Determination of the biaxial strain in the (0001) plane at which SiSe2 (P3_121) attains a prescribed strain normal to the plane

For SiSe2 (P3_121), the biaxial strain in the (0001) plane is sought at which the strain normal to the plane amounts to -0.235 %, with a tolerance of 0.020 %. Calculations with PET-OMat-S+D3(BJ) in UPET 0.3.1 serve to find it. The settings open to calculation are restricted to -1, -0.5, +0.5 and +1 %.

The search is begun at -1 %, where 0.225 % is obtained. The value obtained so far is too high. Since a crystal that is stretched in a plane usually gets thinner across it, the next run is made at +0.5 %, which gives -0.123 %.

If the last two runs are joined by a straight line, the target is reached at about +0.98 %. The nearest setting that can be used is +1 %, where the value is -0.231 %. The deviation from the target of -0.235 % is within the tolerance, so the search stops here, after three runs in all.